Searching crystals that contain copper for a chosen density of states near the Fermi level

Among 8 crystals that contain copper, one was sought with a density of states near the Fermi level of 0.48 states/eV per atom, within 0.02 states/eV per atom. The PBE+D4 calculations, run in VASP, took one candidate at a time. The calculations started from structures that had already been relaxed with PBE. The table gives the mean atomic mass of each candidate, known in advance.

```json
[
  {"candidate": "Na2CuSbO4 (P-6m2)", "mean atomic mass (u)": 37},
  {"candidate": "ZnCd2CuO4 (Pm)", "mean atomic mass (u)": 52},
  {"candidate": "Al2CuAg (Imm2)", "mean atomic mass (u)": 56},
  {"candidate": "AlCu3 (Pmmn)", "mean atomic mass (u)": 54},
  {"candidate": "Cu3Sb (Pmmn)", "mean atomic mass (u)": 78},
  {"candidate": "CuSe (wurtzite)", "mean atomic mass (u)": 71},
  {"candidate": "ZnCuSeS (P3m1)", "mean atomic mass (u)": 60},
  {"candidate": "CuSe (NiAs type)", "mean atomic mass (u)": 71}
]
```

For crystals that contain copper, earlier results suggested that a higher mean atomic mass usually meant a higher density of states near the Fermi level, so the search followed that lead.

1. The calculation for CuSe (NiAs type), the first candidate, gave 0.64 states/eV per atom.
2. The value was too high, pointing to a lower mean atomic mass. The next candidate, ZnCuSeS with 60 u, gave 0.49 states/eV per atom.

With that result, the search had found its crystal after two runs.